**Determination of the biaxial strain in the (001) plane at which MnFeCo2Ni4 (Pmm2) attains a prescribed density**

The aim is to find the biaxial strain in the (001) plane that brings the density of MnFeCo2Ni4 (Pmm2) to 8.72 g/cm³, within 0.02 g/cm³. This is done by a sequence of calculations with r2SCAN in VASP 6.6.1. The settings open to calculation are restricted to -4.5, -3, -1.5 and 0 %.

The starting point is 0 %, for which 8.68 g/cm³ is found. The value obtained so far is too low. Since stretching a crystal usually lowers its density, the next run is made at -3 %, which gives 8.84 g/cm³. The results at -3 % and 0 % bracket the target. A run is therefore made at -1.5 %, between them, and yields 8.72 g/cm³. Since this falls within the tolerance, the search is complete, three runs having been made.

A summary of every run described so far is provided below, with the runs listed in the order in which they were made.

```
strain (%)  density (g/cm³)
0                      8.68
-3                     8.84
-1.5                   8.72
```